### Searching crystals of space group Cmcm that contain oxygen for a given mean nearest-neighbour distance

One at a time, 12 crystals of space group Cmcm that contain oxygen are calculated with PBE in the unnamed code until one has a mean nearest-neighbour distance of 1.502 Å, within 0.030 Å.

Each candidate's mean atomic mass is known beforehand. The values are as follows.

| candidate | mean atomic mass (u) |
|---|---|
| Fe4O5 | 33.7 |
| ScBiSeO2 | 73.0 |
| AsPO4 | 28.3 |
| TaCuO3 | 58.5 |
| La2PbO4 | 78.4 |
| TaAgO3 | 67.4 |
| Ga2O3 | 37.5 |
| KTaO3 | 53.6 |
| WPb3BrClO5 | 91.0 |
| WO3 | 58.0 |
| NaH2ClO | 15.3 |
| Cr4O5 | 32.0 |

Earlier results suggest a rule for crystals of space group Cmcm that contain oxygen. Those with a higher mean atomic mass mostly show a larger mean nearest-neighbour distance, and the next candidate is picked accordingly.

First candidate: TaAgO3. It gives 1.970 Å. That is too high, so next comes a crystal with a lower mean atomic mass: AsPO4, at 28.3 u. It gives 1.638 Å. Too high. The next candidate should have a lower mean atomic mass, so NaH2ClO (15.3 u) is tried. It gives 1.511 Å. The crystal matches the target of 1.502 Å, so no further crystals need checking.